Selection of a crystal from crystals that contain indium by its band gap

A band gap of 1.45 eV, with a tolerance of 0.10 eV, is to be found among 12 crystals that contain indium. Each candidate is calculated separately with PBE in VASP.

Values of volume per atom known from earlier calculations are listed below for each candidate:

| candidate | volume per atom (Å³) |
|---|---|
| InCu6Bi (Pmm2) | 15.6 |
| LaInBi (I4_1md) | 33.3 |
| GaInCu2O4 (Pnnm) | 12.8 |
| Ga2InSbAs2 (Cm) | 27.7 |
| MgScHfIn5O12 (C2) | 15.2 |
| GaIn2 (P-62m) | 24.8 |
| GaIn5Sb2As4 (Pm) | 30.8 |
| AlInSi2O7 (C2/m) | 11.1 |
| NbInO4 (P2_1/c) | 11.7 |
| ScInO3 (P3m1) | 12.2 |
| In7As2P5 (R3m) | 27.3 |
| GdYIn2O6 (Cm) | 14.7 |

Since earlier results for crystals that contain indium show that a smaller band gap is mostly found together with a larger volume per atom, the candidates were chosen accordingly. A first calculation for NbInO4 yields 2.35 eV. The value is too high. A candidate with a larger volume per atom, InCu6Bi at 15.6 Å³, was calculated next and yields 0.00 eV. Taking the last two results as a straight line, the target corresponds to a volume per atom of roughly 13.2 Å³. GaInCu2O4 (12.8 Å³) is the nearest remaining candidate, and 0.42 eV is obtained for it. The value is too low. A candidate with a smaller volume per atom, ScInO3 at 12.2 Å³, was calculated next and yields 2.00 eV. The search is concluded without a match. Based on the results so far and the selection rule used, the sought crystal should have a volume per atom between 12.2 Å³ and 12.8 Å³, but none of the untried candidates falls in that range. The closest result, 2.00 eV, was obtained for ScInO3.